Ca2Ni2O5 (P4/mmm): determination of the biaxial strain in the (110) plane that yields a target density

This section describes a search for the biaxial strain in the (110) plane that brings the density of Ca2Ni2O5 (P4/mmm) to 4.43 g/cm³, with a tolerance of 0.01 g/cm³. All runs use SG4 in VASP 6.6.1. The available settings are limited to 0, +1.2, +2.4 and +3.6 %, and no runs are possible at other values.

A first calculation at 0 % yields 4.64 g/cm³. The value obtained so far is too high. Since stretching a crystal usually lowers its density, the next run is made with +1.2 %, which gives 4.57 g/cm³. From a linear estimate based on the last two results, the target is expected near +3.6 %. The closest setting that can be used is +3.6 %, where 4.42 g/cm³ is obtained. This result is accepted as within the tolerance, and the search is concluded.